A worked example: screening crystals of three elements by longitudinal speed of sound

Among 11 crystals of three elements, we look for one whose longitudinal speed of sound comes to 6.152 km/s, allowing 0.100 km/s either way. We calculate the longitudinal speed of sound with PET-OMAD-S in UPET, one crystal at a time.

The table below lists the mean atomic mass of each candidate, which is already known:

| candidate | mean atomic mass (u) |
|---|---|
| NaInSe2 (R-3m) | 74 |
| Ca2PI (R-3m) | 60 |
| TaNbN2 (P3m1) | 75 |
| Sc2AgRh (P4/mmm) | 75 |
| TaMo3N4 (P2/m) | 66 |
| CrWO6 (P4/nmm) | 41 |
| Sr2CaTe3 (P-3m1) | 100 |
| Zn4HgTe5 (R3m) | 110 |
| LaCdGe (P6_3mc) | 108 |
| Li3MgAl4 (P-4m2) | 19 |
| Al3Ga2As5 (R3m) | 60 |

Among crystals of three elements, a higher mean atomic mass mostly goes together with a lower longitudinal speed of sound, as earlier results show. This gives us a useful hint for choosing the next candidate.

1. First we take Al3Ga2As5, for which the longitudinal speed of sound is 5.148 km/s.
2. Since the value is too low, a crystal with a lower mean atomic mass is chosen next. This is CrWO6, with 41 u, and it gives 4.899 km/s.
3. Against our expectation, CrWO6 lands further from the target. This reminds us that the mean atomic mass is not the whole story. We carry on with the search. Since the value is too low, a crystal with a lower mean atomic mass is chosen next. This is Li3MgAl4, with 19 u, and it gives 6.062 km/s.

This matches the target of 6.152 km/s, so this crystal is the one we were looking for. The search took three runs.